Here is how I searched the 9 crystals that contain magnesium for one with an elastic constant C11 of 266 GPa, to within 1 GPa. Each elastic constant C11 was calculated separately with PBE in VASP 6.6.1.

Each candidate's formation energy was already available from earlier calculations, and the table below lists them.

| candidate | structure | formation energy (eV/atom) |
|---|---|---|
| MgCd3 | P-6m2 | −0.027 |
| MgSe | zinc blende | −1.255 |
| Mg3ZnSe4 | P-43m | −1.108 |
| BaMgSe2 | R-3m | −1.535 |
| LiMgSn | half-Heusler | −0.112 |
| MgPb2Se2S | P-3m1 | −0.756 |
| Mg3ZnIn2 | P-62m | −0.039 |
| MgTe | wurtzite | −0.878 |
| MgZnAl4O8 | F-43m | −2.813 |

Earlier results for crystals that contain magnesium show that those with a higher formation energy mostly have a lower elastic constant C11, and I used this to guide the choice. The first candidate was Mg3ZnIn2, with an elastic constant C11 of 57 GPa. That is too low, so next I took a crystal with a lower formation energy: BaMgSe2, whose formation energy is −1.535 eV/atom. It gave 66 GPa. Since the result was below the target, I moved to MgZnAl4O8, with a lower formation energy of −2.813 eV/atom, and got 266 GPa. That matches 266 GPa, so this crystal is the one the search was after.